# Step by step: choosing the pressure for a wanted lattice parameter a in NaLi2F3 (Immm)

Suppose we need the lattice parameter a of NaLi2F3 (Immm) to be 2.963 Å, to within 0.004 Å. At which pressure does that happen? Calculations with PBE in CP2K 2026.2 can tell us. Keep in mind that runs can only be done at the following settings: 0, 1.5, 3, 4.5 and 6 GPa.

Starting at 0 GPa, the result is 3.008 Å. So far the value is too high. Since pressure usually shortens the lattice parameters, the next setting should lie on the side this points to, so we try 3 GPa. It gives 2.961 Å. That is within the tolerance of the target, so the search is finished. To hit 2.963 Å exactly, interpolation between the runs points to a setting of about 2.87 GPa.